# A crystal with a wanted change in volume per atom among cadmium-doped crystals that contain tellurium

We are given 13 cadmium-doped crystals that contain tellurium and need one with a change in volume per atom of -0.427 %, to within 0.090 %. Candidates are calculated one by one using r2SCAN in the unnamed code. From earlier calculations we already have the distance to the site's neighbours for every candidate:

```
candidate	crystal structure	defect	mean distance to neighbours (Å)
GaIn3Te4	P-1	Cd-doped, cell of 32 atoms	3.0552
Al2TeC	R3m	Cd-doped, cell of 64 atoms	2.1709
Mg2InAgTe4	I-42m	Cd-doped, cell of 40 atoms	2.8268
AgInTe2	I-42d	Cd-doped, cell of 32 atoms	2.8252
GaInHgTe4	I-4	Cd-doped, cell of 35 atoms	2.8269
Mg2AlAgTe4	I-42m	Cd-doped, cell of 40 atoms	2.8150
PbTe	rock salt	Cd-doped, cell of 32 atoms	3.1431
ZnTe	zinc blende	Cd-doped, cell of 32 atoms	2.8010
In4CuAg3Te8	P-4	Cd-doped, cell of 32 atoms	2.8303
Cu2HgSiTe4	I-42m	Cd-doped, cell of 32 atoms	2.8159
VAg3Te4	P-43m	Cd-doped, cell of 32 atoms	2.7877
GeTe	R3m	Cd-doped, cell of 32 atoms	3.0882
Ag2HgSnTe2Se2	Fmm2	Cd-doped, cell of 32 atoms	2.7799
```

For cadmium-doped crystals that contain tellurium, a larger distance to the site's neighbours mostly goes with a smaller change in volume per atom, as earlier results show. We use this to choose.

The first candidate is Cd-doped Ag2HgSnTe2Se2, whose change in volume per atom comes out as -0.117 %.

To bring the value down, Cd-doped In4CuAg3Te8 is calculated (distance to the site's neighbours 2.8303 Å, larger): -0.475 %.

With this crystal the search ends after two runs.